### A crystal with a wanted minimum direct gap among crystals that contain lead

Suppose a minimum direct gap of 4.60 eV is required, within 0.10 eV. Which of 9 crystals that contain lead provides it? We calculate candidates one at a time, using GPAW with r2SCAN+D3(BJ). Earlier calculations give the following values of formation energy for the candidates.

| candidate | structure | formation energy (eV/atom) |
|---|---|---|
| CsPbIF2 | P4/mmm | −2.10 |
| SrPbBr4 | P4/nmm | −1.77 |
| Mg2Pb | antifluorite | −0.19 |
| PbO | Pbcm | −1.26 |
| GePbBr6 | P312 | −0.88 |
| BaPbF4 | P4/nmm | −3.34 |
| PbH9C3I | P2_1/m | −0.14 |
| SrPbF4 | P4/nmm | −3.31 |
| CaPbO2 | P-6m2 | −2.03 |

Earlier results for crystals that contain lead show that those with a higher formation energy mostly have a smaller minimum direct gap. This guides the choice of the next candidate.

Starting with Mg2Pb, the calculation gives a minimum direct gap of 0.86 eV. Too low, then. Next is BaPbF4, whose formation energy of −3.34 eV/atom is lower, and it yields 4.58 eV. With this crystal the search ends after two runs.